This section describes a search among 8 crystals that contain arsenic for one whose band gap equals 1.12 eV, within 0.04 eV. Each candidate is calculated individually with PBE+D3+SOC in GPAW 26.7.0. The atomic positions and cell parameters were fixed at the result of a preceding relaxation with PBEsol. The table below gives the known mean atomic mass of every candidate.

| candidate | structure | mean atomic mass (u) |
|---|---|---|
| BAs | zinc blende | 43 |
| CdSiAs2 | I-42d | 73 |
| Ga4As3P | Cm | 67 |
| Ga2SbAs | P-4m2 | 84 |
| Cd2SiGeAs4 | I-4 | 78 |
| GaAlAs2 | P3m1 | 62 |
| AlIn2SbAs2 | P3m1 | 88 |
| Ga2AsP | P-4m2 | 61 |

For crystals that contain arsenic, previous results indicate that the band gap is mostly smaller where the mean atomic mass is higher. The next candidate is chosen on this basis.

1. The first calculation is carried out for Ga2SbAs and yields a band gap of 0.00 eV.
2. Being below the target, this result points to a crystal with a lower mean atomic mass. BAs, whose mean atomic mass is 43 u, gives 1.12 eV.

This is the crystal that was sought, and the search concludes here.